# Tuning the volume per atom of GaAl3N4 (P3m1) through the strain along [0001] under uniaxial stress

Calculations with LDA in VASP are used to find the strain along [0001] under uniaxial stress at which GaAl3N4 (P3m1) has a volume per atom of 10.53 Å³, to within 0.01 Å³. The choice is limited to -0.8, 0, +0.8 and +1.6 %, because runs were possible only at these settings.

We start at -0.8 %, which gives 10.43 Å³. Up to this point the value was too low. It is known that stretching a crystal usually gives it more volume, so the search moved to 0 % and obtained 10.48 Å³. The last two runs give a linear estimate of about +0.80 %. The nearest setting to this is +0.8 %, where the result is 10.53 Å³. This meets the target within the tolerance, which ended the search.